## Effect of biaxial strain in the (001) plane on the density of BaCu2Se2 (I4/mmm)

To find the biaxial strain in the (001) plane that gives BaCu2Se2 (I4/mmm) a density of 6.344 g/cm³ (within 0.005 g/cm³), we ran a series of MACE-MPA-0 calculations in MACE. Keep in mind that the calculations are available at -1.5, -1, -0.5 and 0 % and at no other settings.

Run 1 is at -0.5 % and yields 6.307 g/cm³. At this point the result is too low. It is known that stretching a crystal usually lowers its density. Following that, the next run uses -1.5 %, and the value there is 6.378 g/cm³.

Drawing a straight line through the last two results, the target falls at about -1.02 %. The nearest setting we can use is -1 %. It gives 6.342 g/cm³. This falls inside the tolerance, so no further runs are needed. In total the search took three runs.